Question: which of 13 crystals of 5 elements has an effective electron mass of 0.81 mₑ, within 0.06 mₑ? The effective electron mass is calculated with PBE in the unnamed code, one candidate at a time.

Earlier calculations give the following values of the band gap for the candidates.

<table>
<tr><th>candidate</th><th>structure</th><th>band gap (eV)</th></tr>
<tr><td>CsYWMoO8</td><td>P3m1</td><td>4.2</td></tr>
<tr><td>LuNbSiGeO8</td><td>I-4m2</td><td>2.9</td></tr>
<tr><td>Cs2HgPdICl5</td><td>I4mm</td><td>1.4</td></tr>
<tr><td>K2Na2H4SeS3</td><td>Cm</td><td>2.8</td></tr>
<tr><td>BaLiLuTeO6</td><td>F-43m</td><td>2.9</td></tr>
<tr><td>Ba4Zn3CdSe4O4</td><td>Pm</td><td>0.6</td></tr>
<tr><td>BaSrHfSnO6</td><td>Pmmm</td><td>3.2</td></tr>
<tr><td>Zn3Cd8HgSe10S2</td><td>P1</td><td>0.5</td></tr>
<tr><td>ZnBe2Cd3Se5S</td><td>P3m1</td><td>0.7</td></tr>
<tr><td>Mg2Zn2Cd2Se5S</td><td>P3m1</td><td>1.0</td></tr>
<tr><td>BaSr2Zr2SnO9</td><td>Cmmm</td><td>3.7</td></tr>
<tr><td>BaCaHfTiO6</td><td>F-43m</td><td>2.5</td></tr>
<tr><td>SnH5CI3N2</td><td>Amm2</td><td>0.9</td></tr>
</table>

Trend for crystals of 5 elements from earlier results: larger band gap, mostly larger effective electron mass. The search follows this trend.

Run 1: SnH5CI3N2, effective electron mass 0.31 mₑ.

The value is below the target. The next candidate, Cs2HgPdICl5, has a larger band gap (1.4 eV) and gives 0.84 mₑ.

This meets the target within the tolerance, and the search among the crystals ends here.